The aim is to find the biaxial strain in the (100) plane at which ZrNb2N3 (Immm) has a strain normal to the plane of -1.3 %, within 0.2 %. Each run is a BLYP calculation in SIESTA. Calculations are limited to -2.4, -1.2, +1.2 and +2.4 %.

The search begins at -2.4 %, which gives 2.2 %.
A crystal that is stretched in a plane usually gets thinner across it. With the value too high, +1.2 % is the next setting, and it yields -0.8 %.
The change was in the right direction but too small. A run further on, at +2.4 %, yields -1.6 %.
The target, -1.3 %, lies between the results for +1.2 % and +2.4 %, which are adjacent settings. Both miss the tolerance. Closest: +2.4 % (-1.6 %). A straight line between the two points gives about +1.9 %.